### The density of Nb2AsP (Imm2) as a function of biaxial strain in the (001) plane

At which biaxial strain in the (001) plane does the density of Nb2AsP (Imm2) reach 7.21 g/cm³, within 0.01 g/cm³? Calculations with PET-OMat-S in UPET are used to answer this. Calculations are available at -2.25, -1.5, -0.75 and 0 % and at no other settings.

We begin at -0.75 %, where the calculation yields 7.17 g/cm³.

So far the result is too low. It is known that stretching a crystal usually lowers its density, and this points the search toward -2.25 %. The value there is 7.28 g/cm³.

The linear estimate from the last two runs is about -1.30 %, and the nearest available setting, -1.5 %, yields 7.23 g/cm³.

Although the results for the neighbouring settings -1.5 % and -0.75 % enclose the target of 7.21 g/cm³, both remain outside the tolerance. The best of them is -1.5 %, which gives 7.23 g/cm³. By linear interpolation the target would be reached at about -1.25 %.